### Finding the strain along [010] under uniaxial stress that gives Hf3NbO8 (P2/m) its wanted volume per atom

We ask at which strain along [010] under uniaxial stress the volume per atom of Hf3NbO8 (P2/m) reaches 12.36 Å³, within 0.01 Å³, and answer this with calculations using r2SCAN in VASP 6.6.1. Runs are available at 0, +1, +2 and +3 % and at no other settings.

The first run, at 0 %, gives 12.28 Å³. The value so far is too low. Since stretching a crystal usually gives it more volume, the search moves to +2 %, which gives 12.36 Å³. The value now falls within the tolerance, which ends the search after two runs.